The question is at which strain along [001] under uniaxial stress the volume per atom of Al5Ga3As8 (Cm) reaches 22.618 Å³, within 0.010 Å³. Calculations with PET-MAD-S 1.6+D3(BJ) in UPET answer it. Runs are possible only at the following settings: 0, +0.75, +1.5 and +2.25 %.

The search starts at 0 %. The result is 22.535 Å³.
Status: the value is too low. Known relation: stretching a crystal usually gives it more volume. Next setting: +1.5 %. Result: 22.699 Å³.
A linear estimate from the last two runs gives about +0.76 %. The closest setting available is +0.75 %. The run there gives 22.612 Å³.
This value is within the tolerance around the target of 22.618 Å³. The search is complete after three runs.